Find the strain along [100] under uniaxial stress at which MgZnO2 (P4/mmm) has a static permittivity of 15.00, within 0.07. The runs use LDA in VASP. The available settings are limited to -1, 0, +1 and +2 %.

The first run, at +1 %, gives 15.45.

One run above the target fixes no direction, so a second is made at -1 %, giving 14.73.

The last two runs, joined by a straight line, meet the target at about -0.2 %. At 0 %, the nearest setting, the result is 15.04.

This lies within the tolerance, so the search ends after three runs.

The table below collects each run in turn, from first to last.

| strain (%) | static relative permittivity |
|---|---|
| 1 | 15.45 |
| -1 | 14.73 |
| 0 | 15.04 |